**Band gap of GeSe (single layer) as a function of biaxial strain in its plane**

The search described here concerns the biaxial strain in its plane at which the band gap of GeSe (single layer) attains 1.177 eV, allowing a deviation of 0.010 eV. It relies on calculations with PBE, run in GPAW. Prior to these calculations, the structures were relaxed with PBEsol. The set of permitted settings comprises 0, +0.8, +1.6 and +3.2 % and nothing beyond these.

A first calculation is carried out at 0 % and returns 0.914 eV. The search began at the edge of the range of settings, where the computed value proved too low. All remaining candidates lie on a single side, and among them +0.8 % is examined next, with a result of 0.983 eV.

According to a linear estimate from the last two runs, the target lies at about +3.05 %. The calculation is carried out at +3.2 %, the nearest available setting, and produces 1.171 eV. With this result the target of 1.177 eV is met within the tolerance, and the search is complete.